The question here is at which biaxial strain in its plane the film height of SrHfTe6 (single layer) reaches 9.075 Å, within 0.010 Å. It is answered with PBEsol calculations in VASP 6.6.1. Calculations for this entry are available only at 0, +1, +2 and +4 %.

The first run, at 0 %, gives 9.126 Å. Too high at the extreme setting, so the next run moves inward. At +1 % the result is 9.071 Å. With this the result falls inside the tolerance, so no further runs are needed.